We calculate the lattice parameter a of ScInN2 (P4/mmm) with PBEsol in VASP 6.6.1 at several values of the pressure, and stop when it reaches 3.16 Å within 0.01 Å. At present the workflow accepts just the settings 0, 3, 6 and 12 GPa.

At 0 GPa, the first calculation yields 3.22 Å. The result so far is too high. Since pressure usually shortens the lattice parameters, the search moves to 6 GPa, which gives 3.19 Å. A straight line through the last two runs reaches the target at about 12.0 GPa. The nearest available setting is 12 GPa, and it gives 3.16 Å. This falls within the tolerance, which completes the search in three runs.